We calculate the formation energy of 13 crystals of space group R3 one after the other with PBE in SIESTA, until a value lies within 0.090 eV/atom of -2.320 eV/atom. The candidates and their volumes per atom, as obtained in earlier calculations, are as follows.

```
candidate   volume per atom (Å³)
VCo3Si3Ge                 12.137
VIr3O6                    10.992
LiNbMoO6                  12.216
Zn2GePbO6                 11.613
CuAuSn2                   21.895
Sc3AlO6                   11.059
Ru4Ge3Sn                  15.633
Ru4Si3Pb                  15.027
Mg2TiGeSe6                23.623
Co4Si3Ge                  11.377
PdPt3Bi7Sb                26.464
Ni4Si3Ge                  12.078
MgTiSb2S6                 22.730
```

Earlier results show a trend for crystals of space group R3. Those whose volume per atom is larger mostly have a higher formation energy, and this guides the selection.

The search begins with CuAuSn2, which gives -0.018 eV/atom.

Since the value is above the target, the next candidate has a smaller volume per atom: Sc3AlO6 at 11.059 Å³, giving -3.408 eV/atom.

Joining the last two results by a straight line gives a volume per atom of roughly 14.537 Å³. Among those left, Ru4Si3Pb is nearest at 15.027 Å³. It yields -0.166 eV/atom.

A linear estimate from the last two results points to a volume per atom near 12.391 Å³. The closest remaining candidate is LiNbMoO6, at 12.216 Å³, with -2.307 eV/atom.

With this result the crystal in question is found, after four runs.